## Choice of the biaxial strain in the (001) plane for a prescribed volume per atom of TaAlO4 (C2/m)

We determine the biaxial strain in the (001) plane at which the volume per atom of TaAlO4 (C2/m) reaches 11.438 Å³ within 0.030 Å³, using PET-MAD-S 1.6+D3(BJ) calculations in UPET. Calculations are available only at the following settings: -1.5, -0.75, 0, +0.75 and +1.5 %.

The first setting, 0 %, yields 11.671 Å³. The result so far is too high. Given that stretching a crystal usually gives it more volume, -0.75 % is chosen next and yields 11.545 Å³.

A linear fit to the two most recent results places the target near -1.39 %. At -1.5 %, the nearest setting available, the result is 11.423 Å³. As this is within tolerance of the target value, no further runs are needed.